**The formation energy of crystals that contain zirconium: looking for a match**

Calculations with PBEsol in VASP are used to identify which of 16 crystals that contain zirconium reaches a formation energy of -1.69 eV/atom, within 0.10 eV/atom. The candidates are treated one at a time.

For each candidate, the mean nearest-neighbour distance is already known from previous calculations:

```
candidate       structure  mean nearest-neighbour distance (Å)
ZrAuSiAs           P4/nmm                                2.706
ZrMoSi2              R-3m                                2.532
ZrHfNbN3             I4mm                                2.201
ZrInFeCo            F-43m                                2.672
Zr2HfTaMo2           Imm2                                2.813
Zr4H3F              I-42m                                2.031
ZrHfTi4N6            C2/m                                2.120
ZrNbCrN3             Imm2                                2.119
Zr4HfS10             I4/m                                2.664
ZrHf2WO8            P-4m2                                2.080
Sr3ZrNb2O9          P-3m1                                2.182
ZrVB2              P4/mmm                                2.276
SrCa2Zr2Nb2O12       R-3m                                2.106
ZrTiO4             P4/mmm                                2.119
Zr2InCoAu            Cmmm                                2.658
ZrWTe8               P422                                2.840
```

For crystals that contain zirconium, earlier work suggests a general tendency: where the mean nearest-neighbour distance is larger, the formation energy is mostly higher as well. The search makes use of this.

For ZrHf2WO8, the first crystal examined, the result is -3.06 eV/atom.

The last result lies below the target, which points to a crystal with a larger mean nearest-neighbour distance. ZrMoSi2, at 2.532 Å, produces -0.30 eV/atom.

Linear estimation gives a mean nearest-neighbour distance of about 2.304 Å for the target. Among the candidates left, ZrVB2 lies nearest at 2.276 Å, and its result is -0.26 eV/atom.

With ZrVB2, the value moved in the wrong direction, a reminder that the mean nearest-neighbour distance is only a rough guide. The search proceeds. With the value above the target, SrCa2Zr2Nb2O12 is chosen for its smaller mean nearest-neighbour distance of 2.106 Å. Its result is -3.11 eV/atom.

The target should lie near a mean nearest-neighbour distance of 2.191 Å, by a straight line through the last two results. Sr3ZrNb2O9 has 2.182 Å, the nearest value left. The calculation gives -3.09 eV/atom.

Too low, then. Moving to a larger mean nearest-neighbour distance leads to ZrHfNbN3 (2.201 Å), for which the calculation returns -1.73 eV/atom.

With this value close to -1.69 eV/atom, the search has found its crystal after six runs.